**Pressure as a means of setting the mean nearest-neighbour distance of Cu3Ir (Cmmm)**

Using GPAW with r2SCAN, we determine the pressure at which the mean nearest-neighbour distance of Cu3Ir (Cmmm) comes to 2.45 Å, allowing a tolerance of 0.01 Å. Runs are limited to 0, 4, 8 and 12 GPa, and no intermediate settings are available.

A first calculation is made at 0 GPa and gives 2.49 Å. So far the value is too high. It is known that pressure usually brings the atoms closer together. The search therefore moves to 8 GPa, which gives 2.45 Å. The target value is thus reached within the tolerance, and the search ends at this point.